# Candidates among crystals of four elements for a wanted effective electron mass

The target was an effective electron mass of 0.17 mₑ, within 0.04 mₑ. The candidates were 10 crystals of four elements. I calculated one at a time, with vdW-DF2 in SIESTA. The structures were relaxed with PBE before these calculations.

Earlier calculations give the minimum direct gap for each candidate:

```
candidate   structure  minimum direct gap (eV)
LuGaIn2O6          R3                     1.97
Be3CdHgSe5       Imm2                     1.40
LaSc2BiO6       P-3m1                     2.20
AlGaIn2O6          R3                     2.02
YAlIn2N4           Cm                     1.13
AlGaIn2N4          Cm                     0.88
LiNiIO6          P312                     1.21
YGa2InN4           Cm                     0.76
GaIn2BiO6          R3                     2.44
LaGa2BiO6       P-3m1                     2.53
```

Earlier results for crystals of four elements show that those with a larger minimum direct gap mostly have a larger effective electron mass. I used that to pick the next candidate.

First up was LuGaIn2O6. The result was 0.24 mₑ.

The value was too high, so the next candidate needed a smaller minimum direct gap. Be3CdHgSe5 has 1.40 eV. Its result was 0.15 mₑ.

This one fits, so I stopped here.